## The strain along [0001] under uniaxial stress at which Co3NiSiPb (P3m1) attains a prescribed volume per atom

We search for the strain along [0001] under uniaxial stress that gives Co3NiSiPb (P3m1) a volume per atom of 12.69 Å³ within 0.01 Å³. The volume per atom is calculated with PBEsol in Quantum ESPRESSO. Only the settings -1.5, -1, -0.5 and 0 % are available for calculation.

The first run, at -0.5 %, gives 12.71 Å³. The last result was too high. The relevant physical fact is that stretching a crystal usually gives it more volume. Accordingly, -1 % was chosen next. This run gave 12.68 Å³.

This is within the tolerance. The search is complete. Interpolating between the runs, the exact target of 12.69 Å³ lies at about -0.833 %.